## Crystals that contain molybdenum: selecting by density

Question: which of 11 crystals that contain molybdenum has a density of 6.7 g/cm³, within 0.3 g/cm³? The density is calculated with PET-OMat-S in UPET 0.3.1, one candidate at a time.

The mean atomic mass of each candidate is already known:

```json
[
  {"candidate": "Pt2WMo5 (P-4m2)", "mean atomic mass (u)": 132},
  {"candidate": "MoPbO4 (I4_1/a)", "mean atomic mass (u)": 61},
  {"candidate": "Mg14GaMo (Amm2)", "mean atomic mass (u)": 32},
  {"candidate": "RuMo (R-3m)", "mean atomic mass (u)": 99},
  {"candidate": "InMo (P4/nmm)", "mean atomic mass (u)": 105},
  {"candidate": "Nb2WMo3 (Cmm2)", "mean atomic mass (u)": 110},
  {"candidate": "WMoSi4 (Cmme)", "mean atomic mass (u)": 65},
  {"candidate": "Al5Mo (R32)", "mean atomic mass (u)": 38},
  {"candidate": "IrMoO5 (Amm2)", "mean atomic mass (u)": 53},
  {"candidate": "TaVMoO8 (Cm)", "mean atomic mass (u)": 41},
  {"candidate": "Ti2MoSi5Ge (Cm)", "mean atomic mass (u)": 45}
]
```

For crystals that contain molybdenum, a higher mean atomic mass mostly goes with a higher density. We use this to pick the next candidate.

First candidate: Nb2WMo3, giving 10.9 g/cm³. The last result is too high. So a crystal with a lower mean atomic mass is next: WMoSi4, with 65 u. It gives 8.0 g/cm³. By a linear estimate the target lies at a mean atomic mass near 45 u. Among those left, Ti2MoSi5Ge is closest (45 u). Its result: 5.2 g/cm³. A straight line through the last two results puts the target at a mean atomic mass of about 56 u. Of the candidates left, IrMoO5 comes nearest, at 53 u. It gives 6.5 g/cm³. That is close enough to 6.7 g/cm³. This crystal is the answer.